The aim is a band gap of 1.55 eV (tolerance 0.05 eV) for NaS (P-62m), to be reached by varying the share of Na replaced by Li. Calculations use HSE06 in VASP 6.6.1. The crystal structures were relaxed beforehand with PBEsol. Runs can be carried out only at 0, 33.3, 66.7, 83.3 and 100 %, with no intermediate settings.

At 83.3 %, the initial calculation yields 1.10 eV. Too low, but a single point leaves the direction open, so a second run follows at 100 %. It yields 0.99 eV.

Drawing a straight line through the last two results points to about 15 %. The run at 0 %, closest to this, gives 1.93 eV. The last two results, joined by a straight line, meet the target at roughly 40 %. At 33.3 %, the nearest setting, the calculation yields 1.57 eV. The search is complete after four runs, since this value matches the target within the tolerance.